Question: which of 12 crystals of four elements reaches an effective electron mass of 0.74 mₑ, within 0.02 mₑ? I compute candidates one by one using revPBE in VASP. The crystal structures were relaxed beforehand with PBE.

The table below lists the minimum direct gap of every candidate, taken from earlier calculations.

```
candidate           minimum direct gap (eV)
SrSc2ZrO6 (R32)                       3.181
Y2Al3BN6 (P3m1)                       2.161
LaZr2CuO6 (P4/mmm)                    1.105
Ba2HfTiO6 (P4/mmm)                    2.384
LaHf2CuO6 (P4/mmm)                    1.155
AlIn2As2P (P3m1)                      0.445
Sc2Al3BN6 (P3m1)                      2.531
LaTaSn2O6 (C2/m)                      2.136
Ba2TiPbO6 (P4/mmm)                    1.040
Ba2ZrTiO6 (P4/mmm)                    2.318
Ba2TiSnO6 (P4/mmm)                    2.691
LaTaPb2O6 (C2/m)                      2.150
```

Within crystals of four elements, earlier results link a larger minimum direct gap to a larger effective electron mass in most cases. I let this steer the search.

My first run is for LaTaPb2O6. The effective electron mass is 0.38 mₑ. That is too low, so I turn to a crystal with a larger minimum direct gap: Ba2TiSnO6, at 2.691 eV. It gives 0.39 mₑ. Below the target, so the next candidate should have a larger minimum direct gap. SrSc2ZrO6, at 3.181 eV, gives 0.73 mₑ. That puts it within the tolerance of the target, so this is the crystal sought, found after three runs.